# Finding the share of Si replaced by Sb that gives CaSi (Cmcm) the wanted distance to the site's neighbours

The aim is to locate the share of Si replaced by Sb for which CaSi (Cmcm) has a distance to the site's neighbours of 2.432 Å, accurate to 0.020 Å, and CP2K 2026.2 calculations at the PBE+D3 level serve this purpose. In practice this question can only be addressed at 0, 6.25, 12.5 and 25 %, since these are the only settings at which runs are possible.

The opening run is made at 12.5 % and returns 2.754 Å.
This value is too high, and since a single run cannot show which direction to take, a second run is made at 0 %, giving 2.441 Å.
This value is within the tolerance of the target, so no further runs were needed, and the search was complete after two runs.